Target: a transverse speed of sound of 4.16 km/s, within 0.20 km/s. Candidates: 8 crystals of two elements. Method: LAK in VASP 6.6.1, one candidate per run. The following table lists the candidates with their mean atomic masses, which are known beforehand.

```
candidate,mean atomic mass (u)
GeTe (rock salt),100.1
NiO (rock salt),37.3
TiN (rock salt),30.9
BN (zinc blende),12.4
LiBr (rock salt),43.4
Mg3Sb2 (P-3m1),63.3
TaC (rock salt),96.5
CdS (zinc blende),72.2
```

Earlier results for crystals of two elements show that those with a higher mean atomic mass mostly have a lower transverse speed of sound. This guides the choice of candidates.

1. The first candidate is LiBr. Its transverse speed of sound comes out as 2.27 km/s.
2. The result falls short of the target. The next candidate has a lower mean atomic mass: TiN (30.9 u), which gives 5.98 km/s.
3. A linear estimate from the last two results gives a mean atomic mass of roughly 37.0 u. The closest remaining candidate is NiO (37.3 u), with a result of 4.13 km/s.

This is the required crystal. The search is complete after three runs.